Which of these 11 crystals of two elements has a volume per atom of 11.74 Å³, within 1.00 Å³? To find out, I calculate the volume per atom for one candidate at a time with r2SCAN+SOC in VASP 6.6.1.

The table below gives the known mean atomic mass of each candidate.

| candidate | structure | mean atomic mass (u) |
|---|---|---|
| GaAs | zinc blende | 72 |
| SnO | P4/nmm | 67 |
| GaP | zinc blende | 50 |
| ZrO2 | P4_2/nmc | 41 |
| CdTe | zinc blende | 120 |
| SnSe2 | CdI2 type | 92 |
| InSb | zinc blende | 118 |
| GaN | zinc blende | 42 |
| NaI | rock salt | 75 |
| CsBr | CsCl type | 106 |
| PbTe | rock salt | 167 |

What helps here is that, for crystals of two elements, earlier results show a higher mean atomic mass mostly going with a larger volume per atom. I picked candidates on that basis. The first calculation, for SnSe2, gave 27.78 Å³. That is too high, so the next candidate has a lower mean atomic mass: GaN, with 42 u. It gave 11.44 Å³. Since that is close enough to 11.74 Å³, this crystal is the one the search was meant to find, and the search ends after two runs.